## Finding a target elastic constant C33 among crystals that contain antimony

Which of 12 crystals that contain antimony has an elastic constant C33 of 76 GPa, within 6 GPa? The elastic constant C33 is calculated for one candidate at a time, with MACE-MPA-0 in MACE. The following table gives the volume per atom of the candidates, as obtained in earlier calculations.

| candidate | structure | volume per atom (Å³) |
|---|---|---|
| Cd2SbI | R-3m | 31.22 |
| SnSb7 | R3m | 32.26 |
| AlIn2TlSb4 | P-4m2 | 34.90 |
| FeNiSb | P-62m | 15.25 |
| AlIn3Sb3N | P3m1 | 29.24 |
| HfCdSb2 | P3m1 | 30.99 |
| Pd3Pt3Sb2 | I-4m2 | 17.03 |
| K2Ca2SbAs | P4mm | 35.54 |
| AlGa2Sb2As | P3m1 | 27.45 |
| Ag3Pd3Sb2 | I-4m2 | 18.14 |
| Ni3Cu3Sb2 | P-4m2 | 13.73 |
| Al2B2Sb2AsP | R3m | 20.46 |

Since earlier results for crystals that contain antimony show that a larger volume per atom mostly comes with a lower elastic constant C33, the candidates are chosen with this in mind.

The calculation for Cd2SbI, the first candidate, yields 49 GPa.

The value is below the target, which points to a smaller volume per atom. Accordingly, AlGa2Sb2As (volume per atom 27.45 Å³) is calculated and gives 106 GPa.

A straight line through the last two results puts the target at a volume per atom of about 29.43 Å³. Of the remaining candidates, AlIn3Sb3N comes nearest (29.24 Å³), and it gives 79 GPa.

This agrees with the target of 76 GPa within the tolerance, which identifies the crystal sought after three runs.